Calculations with LDA in CP2K are used to find, among 10 crystals that contain zirconium, one whose band gap is 1.3 eV within 0.1 eV. Candidates are taken one at a time. All crystal structures were relaxed beforehand with PBE.

The table below gives the known mean atomic mass of each candidate.

<table>
<tr><th>candidate</th><th>structure</th><th>mean atomic mass (u)</th></tr>
<tr><td>Zr2CoAg</td><td>Amm2</td><td>87.3</td></tr>
<tr><td>Na4ZrCO6</td><td>C2</td><td>24.3</td></tr>
<tr><td>Zr2Ag</td><td>Cmcm</td><td>96.8</td></tr>
<tr><td>Zr2CN</td><td>R-3m</td><td>52.1</td></tr>
<tr><td>ZrNi5</td><td>F-43m</td><td>64.1</td></tr>
<tr><td>ZrTiMn2O6</td><td>R3</td><td>34.5</td></tr>
<tr><td>Sc4ZrTi2O12</td><td>R-3</td><td>29.4</td></tr>
<tr><td>ZrTiSi2</td><td>Pmn2_1</td><td>48.8</td></tr>
<tr><td>ZrTiO4</td><td>P2_12_12</td><td>33.8</td></tr>
<tr><td>Zr2SiGeO8</td><td>I-4</td><td>34.3</td></tr>
</table>

Among crystals that contain zirconium, a higher mean atomic mass has mostly gone with a smaller band gap in earlier results, and the choice of candidates is guided by this. For Sc4ZrTi2O12, the first candidate, the band gap comes out at 2.9 eV. This is too high, so the next candidate has a higher mean atomic mass: Zr2CN, with 52.1 u. It gives 0.0 eV. The last two results, taken on a straight line, point to a mean atomic mass of about 41.9 u. Of those still untried, ZrTiSi2 (48.8 u) lies closest, and it gives 0.0 eV. This is too low, so the next candidate has a lower mean atomic mass: ZrTiO4, with 33.8 u. It gives 2.5 eV. A straight line through the last two results puts the target at a mean atomic mass of about 41.0 u. Of the candidates left, ZrTiMn2O6 comes closest (34.5 u), and it gives 1.2 eV. Being within the tolerance, this crystal satisfies the search, and no further candidates are examined.